At which pressure does the lattice parameter b of YScAl2N4 (Cmmm) come to 8.791 Å, within 0.010 Å? To answer this, PET-MAD-S 1.6 calculations are run in UPET at several settings. Runs are available only at the following settings: 0, 4, 8, 12 and 16 GPa.

A first run is made at 0 GPa. It gives 8.898 Å. Because pressure usually shortens the lattice parameters, and the value so far is too high, the workflow moves to 8 GPa. This run gives 8.788 Å. With 8.788 Å at 8 GPa, the target is met, and the search ends after two runs. If the results are interpolated, the setting for exactly 8.791 Å comes out at about 7.78 GPa.